Crystals of space group P3m1 that contain nitrogen with a desired bulk modulus

Which of 11 crystals of space group P3m1 that contain nitrogen has a bulk modulus of 57.51 GPa, within 8.00 GPa? We calculate the bulk modulus one candidate at a time with PET-OMat-S in UPET.

The formation energy of each candidate is known from earlier calculations, as listed below.

| candidate | formation energy (eV/atom) |
|---|---|
| VW2CN2 | -0.50 |
| HgSiPN | 0.13 |
| Ga3As2N | -0.11 |
| Y3Sc2GaN6 | -1.49 |
| ZrNbCN | -1.05 |
| TaCrN2 | -0.67 |
| Hf2NbMoN4 | -1.03 |
| Y3Al2GaN6 | -1.15 |
| AlGa2N3 | -0.83 |
| CdGeSbN | 0.25 |
| AlGaIn4N6 | -0.22 |

Guided by earlier results, in which crystals of space group P3m1 that contain nitrogen with a higher formation energy mostly show a lower bulk modulus, the search proceeds accordingly.

We start with ZrNbCN, whose bulk modulus comes out as 244.29 GPa.

The value is too high. HgSiPN, with a higher formation energy (0.13 eV/atom), gives 87.13 GPa.

The result exceeds the target. Next is CdGeSbN, with a higher formation energy of 0.25 eV/atom, which yields 54.06 GPa.

The search stops here: this is the crystal sought.